Calculations with PET-OMAD-S in UPET 0.3.1 are used to find the share of Sb replaced by As at which AlGa2InSb4 (Cm) has a bulk modulus of 52.8 GPa, within 0.7 GPa. No settings other than 0, 25, 50, 75 and 100 % can be used for runs.

At 100 %, a value of 60.7 GPa is obtained in the first run. The first run was made at one end of the available settings, and its value was too high. Only settings on one side remain, so 50 % was run next. It gave 52.7 GPa. The tolerance is met, and the search is concluded after two runs. Interpolated between the calculated points, the setting for exactly 52.8 GPa is about 50.6 %.